## Searching among crystals that contain manganese for a target transverse speed of sound

This section seeks, among 14 crystals that contain manganese, one whose transverse speed of sound is 4.049 km/s within 0.090 km/s. Each candidate is calculated in turn with PET-OMat-S in UPET 0.3.1.

The table below lists the volume per atom of each candidate, taken from earlier calculations.

```
candidate    structure  volume per atom (Å³)
MnFeNi2           Imm2                 11.03
MgMn3Te4         P-43m                 32.95
Mn4Co3Pt        P4/mmm                 12.54
MgMnF6           Fm-3m                 14.14
Li2MnFeO4           P2                  9.46
Mn2AlP            P2_1                 12.16
Mn3FeCo4B4        Amm2                  8.81
MnCrSe2          P-3m1                 18.87
Mn2SiO4         spinel                 10.86
Mn2CoCuGeSn       P3m1                 14.20
TiV3Mn8          P-4m2                 12.03
Mn3Co2NiGe6       Cmmm                 14.52
LaMn4In8        I4/mmm                 19.31
Li2V3MnO8          R3m                 10.83
```

The choice of the next candidate draws on earlier results for crystals that contain manganese: there, a larger volume per atom mostly accompanies a lower transverse speed of sound.

First, LaMn4In8 is calculated, giving a transverse speed of sound of 2.335 km/s.

Since the value is too low, a crystal with a smaller volume per atom is chosen next. This is Mn3FeCo4B4, with 8.81 Å³, and it gives 4.011 km/s.

Here the tolerance is met, and this crystal is the one that was looked for.